Target: density of CS2 (rutile) equal to 1.715 g/cm³ within 0.020 g/cm³, varying pressure. Method r2SCAN+rVV10, code VASP. There are no runs outside 0, 0.5, 1, 1.5 and 2 GPa, so intermediate settings cannot be checked.

The initial calculation at 2 GPa gives 1.921 g/cm³. The value so far is too high. Since pressure raises the density, the next setting to try is 1.5 GPa, which gives 1.865 g/cm³. Fitting a line through the last two results puts the target near 0.16 GPa. I ran the nearest setting, 0 GPa: 1.613 g/cm³. A straight line through the last two runs hits the target at about 0.61 GPa. The nearest available setting is 0.5 GPa, which gives 1.719 g/cm³. This meets the target within the tolerance. Total: four runs.

The full list of runs, in order of execution:

| pressure (GPa) | density (g/cm³) |
|---|---|
| 2 | 1.921 |
| 1.5 | 1.865 |
| 0 | 1.613 |
| 0.5 | 1.719 |